Task: find which of 14 crystals of space group P3m1 that contain phosphorus has a minimum direct gap of 1.590 eV, within 0.070 eV. The minimum direct gap is calculated for one candidate at a time, with HSE06@PBE in GPAW 26.7.0. All geometries come from a prior relaxation with LDA. The search starts from the known mean atomic mass of each crystal, listed here.

```
candidate   mean atomic mass (u)
Al5BPN5                     20.6
Al3As2P                     43.6
Ga3AsP2                     57.7
Al2GaAsP2                   43.4
Al6As5P                     47.3
B6Sb5P                      58.7
GaB2PN2                     25.1
In3AsP2                     80.2
Al2GaP3                     36.1
GaBSbP                      58.3
GaIn2P3                     65.4
Al3In3As5P                  69.2
In2AsP                      83.9
GaInP2                      61.6
```

Earlier results on crystals of space group P3m1 that contain phosphorus are used here. In that group, the minimum direct gap is mostly smaller where the mean atomic mass is higher.

1. First candidate: In3AsP2. Its minimum direct gap is 1.057 eV.
2. Too low. Next is a crystal with a lower mean atomic mass: GaIn2P3, at 65.4 u. It gives 1.457 eV.
3. The last two results, on a straight line, point to a mean atomic mass of about 60.5 u. GaInP2 (61.6 u) is nearest and gives 1.501 eV.
4. By a straight line through the last two results, the target lies near 53.9 u in mean atomic mass. Ga3AsP2 is closest at 57.7 u. It gives 2.252 eV.
5. Linear estimate from the last two results: mean atomic mass near 61.1 u. Closest remaining candidate: B6Sb5P, at 58.7 u. Result: 1.268 eV.
6. Too low. We choose GaBSbP, with a lower mean atomic mass of 58.3 u. It gives 1.609 eV.

That matches the target of 1.590 eV. This is the crystal sought.